The aim is to find the pressure at which ZrN (rock salt) has a Fermi velocity of 10.44 ×10⁵ m/s to within 0.02 ×10⁵ m/s. Each run is a PBEsol calculation in Quantum ESPRESSO. No settings other than 0, 2.5, 5 and 10 GPa can be run.

The search begins at 10 GPa, with a result of 10.75 ×10⁵ m/s. Too high a value from the first run, made at the outermost setting, leaves one side to search. Running 5 GPa next yields 10.60 ×10⁵ m/s. A straight line through the last two results puts the target near −0.3 GPa. We run the nearest available setting, 0 GPa, and get 10.44 ×10⁵ m/s. The tolerance is met, and the search concludes.